This search looks for the pressure that gives ZnCdSeS (P3m1) a volume per atom of 22.18 Å³, to within 0.09 Å³. Each run is a PBEsol calculation in VASP. The possible settings are 0, 2, 4 and 6 GPa. Values between them were not calculated.

The first run is made at 0 GPa. The result is 23.49 Å³. The last result was too high. In general, pressure lowers the volume per atom. This led to 4 GPa as the next setting, with a result of 22.15 Å³. The value is within the tolerance of the target, so the search stopped. Exactly 22.18 Å³ would lie at about 3.91 GPa, interpolated between the runs.